**Finding the strain along [100] under uniaxial stress that gives Cd2Ge2AsP3 (C2) a chosen mean nearest-neighbour distance**

The aim is a mean nearest-neighbour distance of 2.420 Å for Cd2Ge2AsP3 (C2), within 0.001 Å, and the setting to vary is the strain along [100] under uniaxial stress. Each run is a vdW-DF-cx calculation in SIESTA 5.4.2. Runs are possible at -2, -1, 0, +1 and +2 %, and at no other settings.

The first run, at 0 %, gives 2.424 Å. Since the value is too high and stretching a crystal usually moves its atoms apart, I shift to -1 %. The result there is 2.420 Å. The result lies within the tolerance of the target, so I am done after two runs.